## Matching a prescribed minimum direct gap within a set of crystals of four elements

Among 12 crystals of four elements, the aim is to find one with a minimum direct gap of 3.7 eV, within 0.2 eV, calculating one candidate at a time with HSE06 in VASP. Relaxed structures were taken from a prior step with r2SCAN.

For all candidates, the known mean atomic mass is given in the following table.

| candidate | structure | mean atomic mass (u) |
|---|---|---|
| Cd3HgTe2Se2 | P3m1 | 118.9 |
| Ga6SbAs3P2 | P3m1 | 68.9 |
| YScAl2N4 | P2/m | 30.5 |
| Cd6Te3Se2S | P3m1 | 103.9 |
| Cd5HgTe4Se2 | P3m1 | 119.2 |
| Sc6AlGaN8 | C2 | 29.9 |
| Li2MoGeO6 | R-3 | 27.8 |
| Na2TaNbO6 | R-3 | 41.6 |
| In4AgAu3O8 | Imm2 | 80.4 |
| AlGaBN3 | P3m1 | 24.9 |
| ZrTiGe2O6 | P4/mmm | 38.0 |
| BaSrHf2O6 | P4/mmm | 67.8 |

As earlier results for crystals of four elements show, those with a higher mean atomic mass tend to have a smaller minimum direct gap, which serves as a guide in choosing candidates.

Starting with Sc6AlGaN8, the calculation gives 1.6 eV.

To bring the value up, the next candidate is AlGaBN3, whose mean atomic mass is lower at 24.9 u. The result is 4.8 eV.

Next comes Li2MoGeO6, chosen for its higher mean atomic mass of 27.8 u because the last result was too high, and it yields 3.8 eV.

Here the tolerance is met, and this crystal is the one that was looked for.